### Finding the biaxial strain in the (001) plane at which Sr2ZrRuO6 (I4/m) has the wanted mean nearest-neighbour distance

At which biaxial strain in the (001) plane does Sr2ZrRuO6 (I4/m) reach a mean nearest-neighbour distance of 2.096 Å, within 0.002 Å? We settle this with r2SCAN calculations done in VASP. The setup allows runs at -4.5, -3, -1.5 and 0 % only, and nothing in between.

A first run at 0 % yields 2.125 Å.
Our current value was too high. Physics helps here: stretching a crystal usually moves its atoms apart. That fixes the side of the next setting, −1.5 %, and the run there gave 2.110 Å.
Drawing a straight line through the last two results puts the target at roughly −2.9 %. The next run was therefore at −3 %, the nearest available setting, and gives 2.096 Å.
This lies close enough to the target value of 2.096 Å, so no further runs are needed.